Here we have 10 films that contain bromine. We want one whose electron affinity is 4.69 eV, give or take 0.10 eV. The runs use PBE in GPAW 26.7.0, one candidate at a time. Before these calculations, all structures had been relaxed with PBEsol.

For each candidate, earlier calculations provide the band gap. The following table collects them.

\begin{tabular}{lrrr}
\hline
candidate & crystal structure & film & band gap (eV) \\
\hline
Ag2IBr(11-20) & R3m & 8.9 Å & 1.76 \\
LiAg2BrCl2(11-20) & P3m1 & 5.8 Å & 2.13 \\
NaBr(110) & rock salt & 12.5 Å & 3.70 \\
Cs2TiBr3Cl3(11-20) & R3m & 14.8 Å & 1.73 \\
Cu2BrCl(010) & Pmc2\_1 & 19.9 Å & 0.87 \\
Ge4Br(111) & – & 13 Å, H-capped, Br at the surface & 0.24 \\
KTlBr2(11-20) & P-3m1 & 9.0 Å & 3.17 \\
CdBiBrO2(010) & P2\_1/m & 4.2 Å & 3.07 \\
Cs2TiBr2Cl4(110) & Imm2 & 18.0 Å & 1.74 \\
CsBrF6(11-20) & R-3 & 8.0 Å & 3.95 \\
\hline
\end{tabular}

Earlier results for films that contain bromine show a pattern. Those with a larger band gap mostly have a smaller electron affinity. We use this to choose the next candidate.

Our first choice is LiAg2BrCl2(11-20). The calculated electron affinity is 4.22 eV. This is too low. So we pick a crystal with a smaller band gap: Cs2TiBr3Cl3(11-20), with 1.73 eV. It gives 4.73 eV. The result is close enough to 4.69 eV, and the search stops here.